The aim is to find, among 11 crystals of three elements, a crystal whose volume per atom is 12.0 Å³ to within 0.3 Å³. Each candidate is calculated in turn with PBE using Quantum ESPRESSO. Each candidate comes with a known mean atomic mass, listed here.

```
candidate	structure	mean atomic mass (u)
TiMnO3	R-3	30.16
LiTiPt2	Heusler	111.24
Co3NiSi8	Cmmm	38.35
ZnWO4	P2/c	52.20
VTl3Se4	I-43m	122.50
TiBeCo2	Heusler	43.69
Si3SnC4	P3m1	31.38
TiSi3O8	Immm	21.68
TiCrC2	R-3m	30.97
ZnCd5O6	P-6m2	60.29
LaCo2Ge2	I4/mmm	80.41
```

Since earlier results for crystals of three elements show that a higher mean atomic mass mostly comes with a larger volume per atom, that relation is used to decide which candidate to try.

TiSi3O8 was calculated first and gives a volume per atom of 8.7 Å³. The result is too low, so a crystal whose mean atomic mass is higher comes next. That is Co3NiSi8 (38.35 u), which gives 12.9 Å³. From a straight line through the last two points, the target should lie at a mean atomic mass of around 34.78 u. Si3SnC4, at 31.38 u, is the closest of those left and gives 11.9 Å³. That matches the target of 12.0 Å³, and the search ends after three runs.